The question was at which biaxial strain in the (0001) plane the in-plane stress of CsTaS3 (P6_3mc) comes to 0.390 GPa, within 0.040 GPa. I answered it by calculations with PET-OMat-S in UPET 0.3.1. The calculations can only be carried out at -2, -1, +1 and +2 %, so the answer is limited to these settings.

The first run, at -2 %, gave -0.667 GPa.

It is known that more stretching needs more tensile stress. As the value was too low, the next run used +1 %, and the result was 0.263 GPa.

The last step went the right way but not far enough, so I went further, to +2 %. It gave 0.488 GPa.

The target of 0.390 GPa falls between the results for the neighbouring settings +1 % and +2 %. Since neither result is within the tolerance, no setting qualifies. The best available is +2 %, with 0.488 GPa, and a linear estimate between the two results gives about +1.6 %.

Below is a table of all the runs mentioned, kept in their original order.

| strain (%) | in-plane stress (GPa) |
|---|---|
| -2 | -0.667 |
| 1 | 0.263 |
| 2 | 0.488 |